This search finds the pressure that brings the band gap of Cs2AgBiBr6 (Fm-3m) to 1.597 eV, with a tolerance of 0.030 eV. All runs were done with r2SCAN in VASP. Keep in mind that the calculations are available at 0, 2, 4 and 6 GPa and at no other settings.

A first calculation at 0 GPa returns 1.651 eV. Starting from an extreme setting, the first result was too high. Settings on that side are exhausted by definition, so we move inward to 4 GPa. The result there is 1.426 eV. The target is bracketed by 0 GPa and 4 GPa. A run at 2 GPa, in between, gives 1.525 eV. No setting meets the tolerance. The target of 1.597 eV lies between the results for 0 GPa and 2 GPa, which are neighbours among the available settings, but neither is close enough. The closest is 0 GPa, at 1.651 eV. A straight line between the two results reaches the target at about 0.9 GPa.